The question here is at which thickness of a film with (0001) faces the work function of HfPd3 (P6_3/mmc) reaches 4.934 eV, to within 0.006 eV. We answer it with r2SCAN calculations in VASP 6.6.1. The structures themselves come from an earlier relaxation with PBE, not from the method used for the properties. Runs were not possible at arbitrary settings. We could use 7, 11.6, 16.3 and 20.9 Å and no others.

The first run, at 20.9 Å, gives 4.829 eV. We started at the edge of the range of settings. That result was too low, which left only the settings on one side as candidates. Of these, 11.6 Å came next, with a result of 4.932 eV. That is close enough to the target of 4.934 eV, and no further runs were needed. In total the search took two runs.